At what biaxial strain in the (11-20) plane does the strain normal to the plane of GeSn2Te3 (P-3m1) come to -0.620 %, to within 0.100 %? I looked for it with PBE, run in the unnamed code. I can only run it at -2, -1, +1 and +2 %.

At -1 %, the first result is 0.615 %. Right now the value is too high. Since a crystal that is stretched in a plane usually gets thinner across it, I moved to +2 %. The value there is -1.288 %. A linear estimate through the last two runs points to about +0.9 %. +1 % is the nearest setting available, and it gives -0.619 %. That is within the tolerance, so the search stops here.